Exercise: the biaxial strain in the (11-20) plane that gives Zn3HgTe4 (P3m1) a chosen density

Find the biaxial strain in the (11-20) plane at which Zn3HgTe4 (P3m1) has a density of 6.11 g/cm³, within 0.02 g/cm³. The runs use PET-MAD-S 1.6 in UPET. We may compute the crystal at -1.5, 0, +1.5 and +3 % and at no other setting.

We begin at -1.5 % and obtain 6.34 g/cm³. With the value too high and given that stretching a crystal usually lowers its density, the search moves to 0 %. Result: 6.24 g/cm³. A straight line through the last two runs reaches the target at about +2.0 %. The nearest available setting is +1.5 %, which gives 6.12 g/cm³. Close enough to 6.11 g/cm³, within the tolerance. Done.

The runs are listed below in the order in which they were made.

| strain (%) | density (g/cm³) |
|---|---|
| -1.5 | 6.34 |
| 0 | 6.24 |
| 1.5 | 6.12 |